The aim is to find the strain along [0001] under uniaxial stress at which the transverse speed of sound of GaAlN2 (R-3m) reaches 5.496 km/s, within 0.008 km/s. Calculations with PBEsol in Quantum ESPRESSO 7.5 are used to answer this. Only the settings -0.8, 0, +0.8 and +1.6 % were available for the runs.

Starting from 0 %, the first result is 5.543 km/s. The value is above the target. Since one run alone does not indicate the direction, a second calculation follows at −0.8 %, yielding 5.591 km/s. According to a straight line through the previous two runs, the target lies at about +0.78 %. At +0.8 %, the setting closest to this, the calculation gives 5.492 km/s. The value is close enough to the target, and the search ends after three runs.